Identifying a crystal with a specified maximum instantaneous d-shell moment among crystals of space group Pmma

This section reports on a search among 12 crystals of space group Pmma for one with a maximum instantaneous d-shell moment of 1.478 μB, with a tolerance of 0.050 μB. Each candidate is calculated in turn with PBEsol+DMFT in w2dynamics. Before the present calculations, PBEsol had been used to relax the crystal structures. The DMFT results are for the paramagnetic state at 600 K.

For each candidate, the maximum lasting d-shell moment has been determined in earlier calculations. These values are as follows.

| candidate | max. lasting moment of a d shell (μB) |
|---|---|
| Fe3Ni2Pt | 2.359 |
| Mn3Ni2Pt | 3.728 |
| CoPd | 1.663 |
| ZrTaV4 | 0.305 |
| CoW | 0.168 |
| TiIr | 0.127 |
| RuMo | 0.125 |
| TiPd | 0.313 |
| Ni2PtRu3 | 0.260 |
| MnFe3 | 1.628 |
| IrMo | 0.102 |
| RuW | 0.058 |

Among crystals of space group Pmma, earlier results indicate that a larger maximum lasting d-shell moment mostly goes with a larger maximum instantaneous d-shell moment. The selection of candidates is guided accordingly. The search started from CoPd, for which the calculated maximum instantaneous d-shell moment is 1.905 μB. Since the value exceeds the target, the next candidate was chosen with a smaller maximum lasting d-shell moment. This is TiPd, at 0.313 μB, and the result was 1.675 μB. As the value is too high, the search moved to a smaller maximum lasting d-shell moment, taking RuW (0.058 μB). The outcome was 1.520 μB. This identifies the crystal sought, and no further candidates need to be examined.